A search over crystals of space group P-3m1 that contain oxygen for a given elastic constant C13

The task is to find, among 12 crystals of space group P-3m1 that contain oxygen, a crystal with an elastic constant C13 of 71.45 GPa, within 2.00 GPa. Candidates are calculated one after another with MACE-MPA-0 in MACE.

The volume per atom of each candidate is known from earlier calculations and is listed in the following table.

| candidate | volume per atom (Å³) |
|---|---|
| Cs2SiPbO4 | 17.728 |
| Y2GaInO6 | 14.506 |
| AlGa3Ag4O8 | 12.278 |
| SrCaO2 | 15.916 |
| ScIn2Cu3O6 | 13.940 |
| MgCu2SiO4 | 10.876 |
| LuScGa2O6 | 11.742 |
| AlInCu2O4 | 12.272 |
| AlGaCu2O4 | 10.862 |
| Ba3Nb2PbO9 | 16.727 |
| ZnCu2SnO4 | 13.714 |
| CdCu2GeO4 | 13.521 |

Since earlier results for crystals of space group P-3m1 that contain oxygen show that a larger volume per atom mostly comes with a lower elastic constant C13, the candidates are chosen with this in mind.

Starting with MgCu2SiO4, the elastic constant C13 is found to be 98.99 GPa.

Too high. We move to a larger volume per atom and take CdCu2GeO4, whose volume per atom is 13.521 Å³. The result is 86.30 GPa.

A straight line through the last two results puts the target at a volume per atom of about 16.616 Å³. Of the remaining candidates, Ba3Nb2PbO9 comes nearest (16.727 Å³), and it gives 65.05 GPa.

From the last two results, a linear estimate places the target near a volume per atom of 15.761 Å³. SrCaO2, with 15.916 Å³, is the nearest candidate left and gives 23.65 GPa.

Against expectation, the result for SrCaO2 is further from the target than before. Other factors besides the volume per atom must play a role. We continue. Since the value lies below the target, ZnCu2SnO4 follows, with its smaller volume per atom of 13.714 Å³. It yields 91.05 GPa.

According to a straight line through the last two points, the target lies at a volume per atom of about 14.354 Å³. The remaining candidate closest to this is Y2GaInO6 (14.506 Å³), giving 72.32 GPa.

This crystal is therefore the one that was sought, and the search ends here.